Finding a target ionisation energy among films that contain titanium

The aim was to find, among 9 films that contain titanium, one whose ionisation energy is 7.663 eV to within 0.100 eV. I used HSE06 in VASP 6.6.1 and calculated one candidate at a time. Before the calculations, the crystal structures had been relaxed with PBEsol. The table below lists the band gap of each candidate, taken from earlier calculations.

| candidate | crystal structure | film | band gap (eV) |
|---|---|---|---|
| TiSiO4(001) | P2_1 | 4.8 Å | 2.21 |
| Ti3SO5(001) | – | 14 Å, S at the surface | 3.14 |
| KTi2AlO6(110) | Amm2 | 6.4 Å | 1.53 |
| Sc2TiSiO7(010) | Cm | 8.7 Å | 5.65 |
| CsRbTiF6(11-20) | P3m1 | 9.1 Å | 6.53 |
| BaTiSe3(11-20) | P3m1 | 9.0 Å | 1.51 |
| Ti3SeO5(001) | – | 14 Å, Se at the surface | 2.64 |
| TiSnS4(110) | Imma | 5.0 Å | 1.60 |
| Ti3Sn3Se2S10(110) | – | 8 Å, Se at the surface | 1.32 |

Among films that contain titanium, earlier results show that those with a larger band gap mostly have a higher ionisation energy. I used this to guide the choice.

I started with Ti3Sn3Se2S10(110), which gives 6.550 eV.

Too low, so I looked for a larger band gap and took Ti3SeO5(001) (2.64 eV). The result is 7.253 eV.

A straight line through the last two results puts the target at a band gap of about 3.41 eV. Of the remaining candidates, Ti3SO5(001) comes closest (3.14 eV), and it gives 7.868 eV.

I made three runs in total and did not find the crystal I was looking for. By the rule behind the search and the values obtained, its band gap should lie between 2.64 eV and 3.14 eV. None of the candidates left untried falls in that window. The nearest value came from Ti3SO5(001), with 7.868 eV.